## Target linear thermal expansion coefficient at 300 K within crystals of space group P-43m that contain sulfur: candidate search

From 8 crystals of space group P-43m that contain sulfur, a crystal with a linear thermal expansion coefficient at 300 K of 4.7 ×10⁻⁶/K, within 0.3 ×10⁻⁶/K, is to be found. Candidates are calculated singly with PBEsol in Quantum ESPRESSO 7.5. For each candidate, the Debye temperature from previous calculations is shown in the table below.

```
candidate	elastic Debye temperature (K)
Be4TeS3	540.0
Be4Te3S	379.1
Zn3CdS4	309.1
Zn3HgS4	278.1
Na7LiS4	354.4
ZnHg3S4	192.2
ZnCd3S4	244.7
NbCu3S4	314.6
```

Earlier results for crystals of space group P-43m that contain sulfur show that those with a higher Debye temperature mostly have a larger linear thermal expansion coefficient at 300 K. This is used to guide the choice of candidates.

The first candidate is Zn3CdS4, with a linear thermal expansion coefficient at 300 K of 6.0 ×10⁻⁶/K. Since the value is too high, Zn3HgS4 is calculated next for its lower Debye temperature of 278.1 K. The result is 6.1 ×10⁻⁶/K. Contrary to the rule of thumb, Zn3HgS4 lies further from the target, which shows that the Debye temperature alone does not decide. The search goes on. Since the value is too high, ZnCd3S4 is calculated next for its lower Debye temperature of 244.7 K. The result is 4.7 ×10⁻⁶/K. With three runs made in total, this crystal is identified as the one sought.